## Picking a crystal from films that contain titanium by its density of states near the Fermi level

Which of 9 films that contain titanium had a density of states near the Fermi level of 1.458 states/eV per atom, within 0.030 states/eV per atom? To find out, we calculated the density of states near the Fermi level of one candidate at a time, using PBEsol in the unnamed plane-wave code.

Earlier calculations had given us the mean nearest-neighbour distance for each candidate. The table below lists them.

```
candidate        crystal structure                     film  mean nearest-neighbour distance (Å)
ZrHfTi2Si4(100)                  –  10 Å, Hf at the surface                                 2.55
Ti3AlN4(11-20)                P3m1                    8.0 Å                                 1.90
TiNiGe2(100)                Pmn2_1                    3.9 Å                                 2.43
HfTi3N4(010)                  C2/m                    4.6 Å                                 2.05
Ti3Sn(110)                   Fm-3m                    6.9 Å                                 2.76
Ti3CrN4(010)                  C2/m                    4.4 Å                                 1.99
Ti3SeS2(010)                    Cm                    9.8 Å                                 2.42
Ti4CO(110)                  I4_1md                    4.9 Å                                 2.02
TiNiSi(100)                   Pnma                   12.2 Å                                 2.36
```

Our choice was guided by earlier results for films that contain titanium. In those, a larger mean nearest-neighbour distance had mostly come with a higher density of states near the Fermi level.

We started with TiNiSi(100). Its density of states near the Fermi level was 0.557 states/eV per atom.

This was too low, so next we chose a crystal with a larger mean nearest-neighbour distance: Ti3Sn(110), whose mean nearest-neighbour distance is 2.76 Å. It gave 1.447 states/eV per atom.

Its result fell within the tolerance of the target, and we ended the search after two runs.